Using PBEsol as run in the unnamed plane-wave code, calculations are performed for Si3Ge3N8 (C2) at several values of the share of Si replaced by Sn until its density lies within 0.09 g/cm³ of 6.05 g/cm³. Runs can be carried out only at 0, 33.3, 66.7 and 100 %, so the answer has to be found among these settings.

As a starting point, a run at 100 % yields 6.30 g/cm³.

With the first run at an extreme setting and its value too high, all remaining choices lay on one side. Of these, 66.7 % was taken next. Its result was 5.84 g/cm³.

The closest result is that of 66.7 %, with 5.84 g/cm³. It belongs to one of the two neighbouring settings 66.7 % and 100 %, whose results enclose the target of 6.05 g/cm³ without either falling within the tolerance. A straight line between them reaches the target at about 82 %.